Electronic permittivity of MoS2 (P6_3/mmc) as a function of strain along [1-100] under uniaxial stress

The aim was to find the strain along [1-100] under uniaxial stress at which the electronic permittivity of MoS2 (P6_3/mmc) reached 11.846, within 0.010. This was answered with r2SCAN+D3(BJ)-ATM calculations in the unnamed code. Only the settings 0, +0.75, +1.5 and +2.25 % were available for the runs.

The run at 0 % came first and gave 11.637. With the first run already at the end of the available settings and its result too low, only one side was left to search. The run at +1.5 % followed and gave 11.762. A straight line through the last two runs reached the target at about +2.51 %. The nearest setting available, +2.25 %, gave 11.840. This was within the tolerance, and the search ended after three runs.

The table below records every run in the order in which it was carried out.

| strain (%) | electronic relative permittivity |
|---|---|
| 0 | 11.637 |
| 1.5 | 11.762 |
| 2.25 | 11.840 |